**Search over the share of Ru replaced by Ag for a target density of states near the Fermi level of Ru6WMo (P-6m2)**

The aim is a density of states near the Fermi level of 1.01 states/eV per atom for Ru6WMo (P-6m2), within 0.01 states/eV per atom. The share of Ru replaced by Ag required is searched for with rVV10 in VASP 6.6.1. All calculations were performed on structures relaxed with r2SCAN. Calculations are available for 0, 5.56, 8.33 and 16.67 % only.

A first run at 16.67 % gives 0.79 states/eV per atom. The first run was made at the extreme setting and gave a value that is too low, so only settings on one side remain. The next run, at 8.33 %, gives 0.85 states/eV per atom. The direction was correct, though the target was not yet reached. At 5.56 %, further along, 0.91 states/eV per atom is obtained. The target is estimated at about 0.9 % by a straight line through the last two points. A run at 0 %, the nearest available setting, gives 1.01 states/eV per atom. At 0 %, a value of 1.01 states/eV per atom is found, which meets the target. The search required four runs.